I looked for the pressure at which the minimum direct gap of ScInN2 (P4/mmm) comes to 1.42 eV, within 0.01 eV, using r2SCAN+rVV10 in VASP 6.6.1. The available settings for runs are 0, 1.5, 3 and 4.5 GPa, and no others.

The first setting is 0 GPa. The result is 1.36 eV. With the first run at the limit of the range giving a value that was too low, every remaining setting lies on one side of it. Next in line was 3 GPa, which gave 1.49 eV. The last two runs give a linear estimate of about 1.4 GPa. The next run is at 1.5 GPa, the nearest setting, and gives 1.42 eV. That is close enough to 1.42 eV, so no further runs are needed.